Using PBEsol in VASP, we look for the biaxial strain in the (0001) plane that brings the minimum direct gap of LaYScAlO6 (R3) to 4.18 eV, within 0.03 eV. We treat the settings as a discrete list: -0.8, 0, +0.8 and +1.6 %. A run at any value outside this list is not possible.

Our first setting is 0 %. It gives 4.51 eV. That is too high, and one run does not show which way to go, so we try +0.8 %. It gives 4.34 eV. The last two runs, joined by a straight line, put the target at about +1.55 %. We take +1.6 % as the nearest setting and find 4.17 eV. With this value inside the tolerance, the search is complete after three runs.